In this part I wanted to find out at which pressure the density of TlPbI2Br (Pmmm) reaches 6.171 g/cm³, within 0.030 g/cm³. To answer this I ran calculations with r2SCAN in VASP. Runs were possible only at 0, 0.5, 1, 1.5 and 2 GPa, so I had to choose from these values.

The first calculation was at 2 GPa, and the result was 6.316 g/cm³.

Because pressure raises the density, and my value was too high, I tried 1 GPa next and obtained 6.054 g/cm³.

The straight line through the two most recent points meets the target at about 1.45 GPa, so I chose 1.5 GPa as the nearest possible setting. This gave 6.190 g/cm³.

That is close enough to the target of 6.171 g/cm³, and the search ended after three runs.